## A screen of crystals of space group R3m for a given minimum direct gap

We look for a minimum direct gap of 0.8 eV, within 0.1 eV, among 8 crystals of space group R3m. Each candidate is calculated separately. The method is LAK, the program VASP. We did not relax the structures again. They had been relaxed with PBEsol before.

We start from the mean atomic mass, which is known for all candidates:

| candidate | mean atomic mass (u) |
|---|---|
| VAlC2 | 25.49 |
| YSc2Al2N5 | 30.28 |
| Al5SbAs2P2 | 46.85 |
| Zn3Cd2SeS4 | 62.82 |
| VInC2 | 47.45 |
| VGaC2 | 36.17 |
| VTlC2 | 69.84 |
| AlGa3Sb4 | 90.40 |

The mean atomic mass helps us here. In earlier results for crystals of space group R3m, crystals with a higher mean atomic mass mostly had a smaller minimum direct gap.

Our first choice is VGaC2. The calculated minimum direct gap is 1.7 eV. The result is too high. A crystal with a higher mean atomic mass should help. We choose VTlC2, at 69.84 u, and get 1.0 eV. Too high. We need a higher mean atomic mass, so we take AlGa3Sb4 (90.40 u). It gives 0.8 eV. The result is close enough to 0.8 eV, and the search stops here.